### Finding the strain along [001] under uniaxial stress that gives BaSrZrTiO6 (F-43m) the wanted volume per atom

For BaSrZrTiO6 (F-43m), the volume per atom should come to 13.57 Å³, within 0.02 Å³, and the task is to find the strain along [001] under uniaxial stress that does this. Calculations are made with PBEsol in Quantum ESPRESSO 7.5. The setup allows runs at 0, +1.5, +3 and +4.5 %, with no settings in between or beyond these.

At +3 % the result is 13.46 Å³.

The value so far is too low. Since stretching a crystal usually gives it more volume, the next run moves to +4.5 %, which gives 13.57 Å³. This lies within the tolerance of the target, so the search ends here.